The target is a maximum zone-centre phonon frequency without LO shift of 221.5 cm⁻¹, with a tolerance of 9.0 cm⁻¹. We compute candidates from 13 crystals that contain nickel one after the other, using PBEsol in the unnamed plane-wave code.

Before the search starts, we list the mean nearest-neighbour distance of each candidate from earlier calculations.

| candidate | structure | mean nearest-neighbour distance (Å) |
|---|---|---|
| Al4Ni3Ag | Cmmm | 2.5225 |
| Co2NiSi6 | I4/mmm | 2.2931 |
| InNiAuSn | P3m1 | 2.6118 |
| Al4Ni3Pt | Cmmm | 2.5029 |
| BaZn2Ni | R3m | 2.6135 |
| CoNi3Si2Ge2 | Pm | 2.2876 |
| TiNiSi2 | P4/mmm | 2.5711 |
| GaNi7P2 | I4/mmm | 2.2682 |
| Ni5Si3Ge2 | P4/mmm | 2.4284 |
| Zn2Ni2BiAs | P4mm | 2.5579 |
| Ta6AlNi | Pm-3 | 2.6021 |
| In4NiAu | P4/mmm | 2.6910 |
| In4NiAg | P4/mmm | 2.6922 |

Among crystals that contain nickel, a larger mean nearest-neighbour distance has mostly gone together with a lower maximum zone-centre phonon frequency without LO shift in earlier results, and the search makes use of this.

The first candidate is Al4Ni3Ag, and its maximum zone-centre phonon frequency without LO shift comes out as 358.9 cm⁻¹. The result lies above the target. We move to a larger mean nearest-neighbour distance and choose In4NiAu (2.6910 Å), which yields 188.9 cm⁻¹. Since the result is too low, we go to a smaller mean nearest-neighbour distance: BaZn2Ni, at 2.6135 Å, gives 222.3 cm⁻¹. That is within the tolerance, so the search has found its crystal.